We search 11 crystals that contain tellurium for one with a maximum zone-centre phonon frequency without LO shift of 171.15 cm⁻¹ to within 6.00 cm⁻¹, running optB88-vdW calculations in CP2K 2026.2 one candidate at a time. The table below lists the mean nearest-neighbour distance for every candidate, taken from earlier calculations.

```
candidate          mean nearest-neighbour distance (Å)
Al2Ge2Te5 (P-3m1)                                 2.90
Al2TeSe2 (R3m)                                    2.63
Cd4TeSeS2 (P4mm)                                  2.68
Hf3Te5Se (R3)                                     2.81
HgSnTeSe (R3m)                                    3.04
Hf4TeSe7 (Cm)                                     2.70
CuBiTeCl2 (Cmcm)                                  2.76
GeBiSbTe4 (R3m)                                   3.05
LaTlTe2 (R-3m)                                    3.32
ZnCdTeSe (R3m)                                    2.60
W3Te5Se (Cm)                                      2.68
```

We let earlier results for crystals that contain tellurium guide the choice. In those, the ones with a larger mean nearest-neighbour distance mostly have a lower maximum zone-centre phonon frequency without LO shift.

Our first calculation is for LaTlTe2, and it gives a maximum zone-centre phonon frequency without LO shift of 135.75 cm⁻¹. That is too low, so the next candidate should have a smaller mean nearest-neighbour distance: GeBiSbTe4, with 3.05 Å. It gives 168.08 cm⁻¹. With this result within the tolerance, we have found our crystal after two runs in total.